For BeTe (wurtzite), which thickness of a film with (11-20) faces brings the minimum direct gap to 2.30 eV? We accept a result within 0.02 eV. Calculations are done with PBE, using VASP 6.6.1. Runs are possible only at 4, 8, 12 and 16 Å.

At 16 Å, the first run gives 2.24 eV. As the first run was made at an end of the range and fell short, there is just one direction left to explore. Trying 8 Å gives 2.44 eV. The results at 8 Å and 16 Å bracket the target. We try 12 Å, which lies between them. The value is 2.30 eV. The result lies within the tolerance, so the search is over.